We look for the pressure that brings the mean nearest-neighbour distance of SrZrO3 (cubic perovskite) to 2.2421 Å, to within 0.0010 Å, calculating with rigid-ion Morse in LAMMPS. Only the settings 0, 2.5, 5 and 7.5 GPa were available for the calculations.

The search begins at 5 GPa, with a result of 2.2323 Å. The value so far is too low. Since pressure usually brings the atoms closer together, the next setting should lie on the side that corrects this, so we try 0 GPa, which gives 2.2515 Å. The straight line through the last two points meets the target at roughly 2.4 GPa. At 2.5 GPa, the closest available setting, the result is 2.2416 Å. That is close enough to the target of 2.2421 Å, and the search stops after three runs.